Density of CF4 (C2/c) against pressure, aiming for a target value

For CF4 (C2/c), at which pressure does the density come to 2.78 g/cm³ within 0.04 g/cm³? This is settled by HSE06+D3 calculations in VASP. Only 0, 2, 4, 6 and 8 GPa are on offer as run settings.

The first run, at 0 GPa, gives 2.18 g/cm³. Because pressure raises the density, and the current value is too low, 4 GPa is the setting to try next. It gives 2.79 g/cm³. Inside the tolerance, so no further runs are needed. Two runs in all. An interpolation between the runs suggests that 2.78 g/cm³ itself would come at roughly 3.93 GPa.